At what biaxial strain in its plane does the film height of W3Se2S4 (single layer) reach 3.33 Å, within 0.01 Å? Calculations with PBEsol in VASP are used to answer this. The available settings are limited to -1.2, 0, +1.2 and +2.4 %.

We start at 0 %, which gives 3.30 Å. This lies below the target, and the direction is not yet known. The second run, at +2.4 %, gives 3.25 Å. The last two runs, joined by a straight line, point to about −1.4 %. At −1.2 %, the nearest available setting, the result is 3.33 Å. This meets the target of 3.33 Å within the tolerance, and no further runs are needed.